## Finding a target mean nearest-neighbour distance for SnSiO4 (P2) by varying the share of Si replaced by Ge

Here we search for the share of Si replaced by Ge that gives SnSiO4 (P2) a mean nearest-neighbour distance of 1.724 Å, with a tolerance of 0.005 Å, by running PBE calculations in the unnamed code. Runs are available at 0, 33.3, 66.7 and 100 % and at no other settings.

Starting at 100 %, the calculation returns 1.825 Å. The value from the first run, made at the end of the range, is too high. The remaining settings all lie on one side, so 33.3 % comes next. It yields 1.752 Å. The straight line through our last two points crosses the target near 8 %. Running at 0 %, the closest setting, gives 1.726 Å. This result is close enough to the target, so the search stops after three runs.